The pressure at which the lattice parameter a of ZrRuBi (P-62m) reaches 6.8334 Å within 0.0050 Å is sought. It is determined by PBEsol calculations with VASP. Runs are restricted to 0, 2, 4, 6 and 8 GPa, and no other settings can be used.

The calculation at 0 GPa yields 6.9099 Å.

It is known that pressure usually shortens the lattice parameters. With the current value too high, 4 GPa was therefore chosen next, and 6.8576 Å was obtained.

A linear estimate from the last two runs puts the target near 5.9 GPa. At 6 GPa, the closest setting available, 6.8339 Å is obtained.

This is within the tolerance, and the search ends.